The question is this. At what share of Ge replaced by Si does the lattice parameter c of ZnGeN2 (Pna2_1) reach 5.1980 Å, within 0.0090 Å? We answer it with PET-MAD-S 1.6 calculations in UPET. Runs are only possible at 0, 25, 50, 75 and 100 %.

At 25 %, the starting point, the value is 5.1473 Å. The value is below the target. To find out which way to move, we add a run at 75 %. This gives 5.0620 Å. That took us further from the target. A run on the other side, at 0 %, gives 5.1917 Å. The result falls within the tolerance. No further runs are needed.